The task: find, among 14 crystals that contain aluminium, a crystal whose effective hole mass equals 0.565 mₑ to within 0.080 mₑ. PBEsol calculations in VASP handle one candidate at a time.

For each candidate, the table gives the band gap known from earlier calculations.

```
candidate            band gap (eV)
NbAlSi2O8 (I-4m2)            3.169
Al2Ga2InAs5 (I-4m2)          0.597
Al3GaInP5 (Imm2)             1.282
La2AlBiO6 (I4/m)             1.722
AlB2N3 (Cmc2_1)              4.761
Al3Ga2N5 (R3m)               2.826
La2ScAlO6 (P-6m2)            3.191
Al3Ga2InAs2P4 (P1)           1.283
Al3Ga2BN6 (Cm)               3.063
Y2Sc3Al3InN9 (P31m)          0.961
Sc4AlGaN6 (C2/m)             0.602
AlGa3P4 (Pmm2)               1.467
Al6GaBP8 (P1)                1.215
Al4Sb3As (I-42m)             0.982
```

Earlier results for crystals that contain aluminium show that those with a larger band gap mostly have a larger effective hole mass. We use this to guide the choice. Al3Ga2BN6 comes first. Its effective hole mass is 0.690 mₑ. We need a smaller band gap and take Al3Ga2N5, with 2.826 eV. It returns 0.560 mₑ. With this the target 0.565 mₑ is reached, and this crystal is our answer. The search uses two runs.